This search finds the biaxial strain in the (0001) plane for which the effective hole mass of Ga7Te10 (R32) equals 2.283 mₑ within 0.030 mₑ. Calculations: PBE, GPAW. The available settings are -2, -1, +1 and +2 %. No other settings can be run.

A first calculation at +2 % returns 2.437 mₑ. The first run used an end setting and gave a value that was too high. Only settings on one side remain. The next is +1 %, which gives 2.292 mₑ. The result meets the tolerance. We stop here.